### Determination of the strain along [001] under uniaxial stress that sets the mean nearest-neighbour distance of AlFe (CsCl type)

At which strain along [001] under uniaxial stress does the mean nearest-neighbour distance of AlFe (CsCl type) come to 2.465 Å, to within 0.001 Å? Calculations with PBEsol in VASP are used to find out. Calculations are available only at the following settings: -2, -1, 0, +1 and +2 %.

A first calculation at +1 % yields 2.468 Å. Given that the present value is too high and that stretching a crystal usually moves its atoms apart, the appropriate next setting is -1 %. It gives 2.462 Å.

The linear estimate is 0.0 %. The next run is therefore at 0 %, and it gives 2.465 Å. The deviation from the target is within the tolerance, which ends the search.

The following table lists all runs in chronological order.

```
strain (%)  mean nearest-neighbour distance (Å)
1                                         2.468
-1                                        2.462
0                                         2.465
```